### Crystals of space group P3m1: screening by density

For 15 crystals of space group P3m1, the question is which one has a density of 4.47 g/cm³ within 0.20 g/cm³. Runs use PBE with VASP, one crystal at a time. The candidates and their mean atomic masses, known in advance:

```
candidate   mean atomic mass (u)
Si3SnC4                       31
CdCo3O4                       44
HfCdSb2                      134
MgHg3S4                       94
HgPbSe2                      141
NbWMoC3                       68
SiSn2Pb5                     163
Y2GaBBi4                     137
TiNbAl2                       49
Zn5GeO6                       41
AlWCO                         60
Cd8Te3SeS4                    93
MgPbTeSe                     110
Mg2PCl                        29
Si5Ge3PbC3                    50
```

Among crystals of space group P3m1, a higher mean atomic mass has mostly gone with a higher density in earlier results. The choice of the next candidate relies on this, within crystals of space group P3m1 only. A first calculation for HfCdSb2 yields 7.29 g/cm³. The next candidate, NbWMoC3, has a lower mean atomic mass of 68 u and gives 10.45 g/cm³. The result for NbWMoC3 moved away from the target, against the rule of thumb, so the mean atomic mass is not all that counts. The search continues. The next candidate, Mg2PCl, has a lower mean atomic mass of 29 u and gives 2.17 g/cm³. The last two results, joined by a straight line, point to a mean atomic mass of about 40 u. Of the remaining crystals, Zn5GeO6 (41 u) is nearest, with 5.26 g/cm³. Too high: the search moves to a lower mean atomic mass, choosing Si3SnC4 (31 u). The result is 4.38 g/cm³. The value lies within the tolerance, so this crystal is the answer to the search.